At what biaxial strain in the (0001) plane does the maximum zone-centre phonon frequency without LO shift of HgS (P6_3mc) come to 283.29 cm⁻¹, within 0.50 cm⁻¹? This is answered by calculations with WC, carried out in SIESTA 5.4.2. Calculations exist at 0, +0.75, +1.5 and +2.25 %. Settings in between were not run.

A first run is made at +0.75 %. It gives 289.62 cm⁻¹. That is too high, but one result alone does not tell which way to move. So the next run is at +1.5 %, which gives 287.18 cm⁻¹. The last two runs define a straight line that meets the target at about +2.70 %. The nearest setting available is +2.25 %, where the calculation gives 283.56 cm⁻¹. The result is within the tolerance, so the search stops here.